Adjusting biaxial strain in the (110) plane to reach a target strain normal to the plane for ScSb (rock salt)

The task is to find the biaxial strain in the (110) plane at which ScSb (rock salt) has a strain normal to the plane of 0.83 %, to within 0.08 %. I use PBEsol in GPAW for the runs. Only the following settings can be used for a run: -1, -0.5, +0.5 and +1 %.

The first run, at −0.5 %, gives 0.40 %.

So far the result has been too low. A crystal that is stretched in a plane usually gets thinner across it, which is why I chose −1 % for the next run. The result was 0.79 %. The search is complete after two runs, as the result falls within the tolerance.